**Which biaxial strain in the (100) plane gives HfTa2NbO8 (Imm2) the right density**

The question here is at which biaxial strain in the (100) plane the density of HfTa2NbO8 (Imm2) reaches 8.491 g/cm³, within 0.010 g/cm³. We'll answer it with MACE-MPA-0 calculations in MACE 0.3.16. We can only run it at -0.8, 0, +0.8 and +1.6 %, so those are the settings to pick from.

First try: +1.6 %, which gives 8.396 g/cm³.
So far the result is too low. The physics helps here: stretching a crystal usually lowers its density. Following that, we pick 0 %, which comes out at 8.576 g/cm³.
If you draw a straight line through the last two points, it reaches the target near +0.76 %. So we go to +0.8 %, the closest available, and get 8.486 g/cm³.
So we're within the tolerance, and that ends the search.